**A crystal with a set band gap among crystals of three elements**

Among 12 crystals of three elements, one with a band gap of 1.0 eV, within 0.1 eV, is sought. Each candidate gets a separate HSE06@PBE calculation in GPAW. All calculations use structures previously relaxed with PBEsol.

For guidance, the mean atomic mass of each candidate is given here.

<table>
<tr><th>candidate</th><th>mean atomic mass (u)</th></tr>
<tr><td>SrHfN2 (R-3m)</td><td>74</td></tr>
<tr><td>Ca4PtO6 (R-3c)</td><td>41</td></tr>
<tr><td>Na2PbO2 (P2_12_12_1)</td><td>57</td></tr>
<tr><td>GaAlP2 (Pmc2_1)</td><td>40</td></tr>
<tr><td>KHS (P2_1/m)</td><td>24</td></tr>
<tr><td>LiTaSe2 (P6_3/mmc)</td><td>86</td></tr>
<tr><td>Ca2HN (R-3m)</td><td>24</td></tr>
<tr><td>CaSnO3 (R-3)</td><td>41</td></tr>
<tr><td>K2SnSe3 (P-1)</td><td>72</td></tr>
<tr><td>Al8SbAs7 (Pm)</td><td>54</td></tr>
<tr><td>Ge2OF5 (C2/m)</td><td>32</td></tr>
<tr><td>Si8GeSn (P1)</td><td>42</td></tr>
</table>

Within crystals of three elements, earlier results indicate that the band gap is mostly smaller where the mean atomic mass is higher. This guides which candidate comes next.

The first run, on Ge2OF5, yields 4.8 eV. This is too high, so the next candidate has a higher mean atomic mass: SrHfN2, at 74 u. It gives 1.3 eV. Since the result lies above the target, LiTaSe2 comes next, with a higher mean atomic mass of 86 u. Its value is 1.0 eV. That matches the target of 1.0 eV, so this is the crystal sought. The search ends after three runs.